**Search over pressure for a set volume per atom of CaPd2 (cubic Laves)**

Aim: find the pressure at which CaPd2 (cubic Laves) has a volume per atom of 18.3 Å³ (tolerance 0.1 Å³). Method: r2SCAN, run in GPAW 26.7.0. The available settings are 0, 4, 8 and 12 GPa. No runs are possible between or beyond them.

The first calculation, at 0 GPa, comes out at 18.9 Å³.

The result is too high, and pressure lowers the volume per atom. Moved to 4 GPa accordingly, which gives 18.3 Å³. Inside the tolerance, so search finished. Total: two runs.